This section searches 15 crystals that contain niobium for one with a density of states near the Fermi level of 0.34 states/eV per atom, to within 0.02 states/eV per atom. Candidates are calculated one at a time with HSE06 in the unnamed plane-wave code. Structural relaxation had been carried out with r2SCAN before the properties were calculated.

The mean atomic mass of every candidate is already known and is listed in the following table.

```
candidate          mean atomic mass (u)
NbWSiC (Pmm2)                      79.2
Nb2P3 (P-6m2)                      55.7
Nb3Au (Cmmm)                      118.9
NbMo5 (P4/mmm)                     95.4
TaNb3C4 (Pm-3m)                    63.5
NbGe2 (P6_222)                     79.4
Nb3VN4 (Pmm2)                      48.2
Ta2NbMo3 (P4/mmm)                 123.8
Ti2NbMoSi4 (Pmm2)                  49.6
Nb4MoCN4 (P3m1)                    53.6
Ta2NbW5 (I4/mmm)                  171.8
ZrNb3N4 (Pmm2)                     53.2
NbRh (P4/mmm)                      97.9
TaNbN2 (Pmm2)                      75.5
Zr2NbN3 (P-3m1)                    52.9
```

Earlier results for crystals that contain niobium indicate that a higher mean atomic mass mostly goes together with a higher density of states near the Fermi level. The choice of candidates was based on this.

For NbRh, the first candidate, the density of states near the Fermi level is 0.67 states/eV per atom. The value exceeds the target, and the search therefore moves to a lower mean atomic mass. For Nb3VN4, with a mean atomic mass of 48.2 u, the result is 0.15 states/eV per atom. A linear estimate from the two most recent results places the target near a mean atomic mass of 66.4 u. Among the crystals left, TaNb3C4, with 63.5 u, is closest and yields 0.28 states/eV per atom. The last two results define a straight line that reaches the target at a mean atomic mass of about 70.6 u. Of the candidates not yet calculated, TaNbN2 (75.5 u) is closest, and its result is 0.02 states/eV per atom. For TaNbN2, the value moved away from the target rather than towards it. The mean atomic mass therefore does not determine the outcome on its own, and the search goes on. With the result too low, NbGe2 is chosen next for its higher mean atomic mass of 79.4 u. It gives 0.33 states/eV per atom. With this result the search is complete: this crystal is the one that was looked for, and it took five runs to find it.